**Finding a target mean nearest-neighbour distance among crystals of three elements**

The task: find, among 10 crystals of three elements, a crystal whose mean nearest-neighbour distance is 2.149 Å, within 0.030 Å. Each candidate gets its own r2SCAN calculation in GPAW 26.7.0. Our starting point is the mean atomic mass of each candidate, listed below.

```
candidate         structure  mean atomic mass (u)
Ti4CN3                 Cmmm                 30.69
HfRhSi                P-62m                103.16
LuCuSn               P6_3mc                119.08
InAgSn2               P-6m2                115.03
BaAgF3     cubic perovskite                 60.44
AlGa2Sb3              I-4m2                 88.62
ZrHf2C3               P-3m1                 80.71
PbBrCl               P4/nmm                107.52
Cr5W2N7               P-6m2                 51.84
InAuO                P4_222                109.26
```

For crystals of three elements, earlier results link a higher mean atomic mass to a larger mean nearest-neighbour distance in most cases. We let this steer the search.

The first candidate is InAgSn2. It gives 2.882 Å. Since the value lies above the target, we move to a lower mean atomic mass and take Ti4CN3, at 30.69 u. It yields 2.121 Å. This crystal meets the requirement, and we end the search.